## Na2Cd3Te4 (P-43m): search over pressure for a target mean nearest-neighbour distance

The question was at which pressure the mean nearest-neighbour distance of Na2Cd3Te4 (P-43m) came to 2.8644 Å, within 0.0020 Å. This was answered by PBEsol calculations in VASP 6.6.1. Settings available for the runs: 0, 0.5, 1 and 1.5 GPa. Nothing in between could be run.

Started at 1.5 GPa. Result: 2.8605 Å.

Result too low. Because pressure usually brings the atoms closer together, the search moved to 1 GPa, which returned 2.8708 Å.

Neither 1 GPa nor 1.5 GPa gave a result within the tolerance, although the target of 2.8644 Å fell between them and no setting lay between the two. The nearest result was 2.8605 Å, from 1.5 GPa. Interpolating linearly between them gave an estimate of about 1.31 GPa.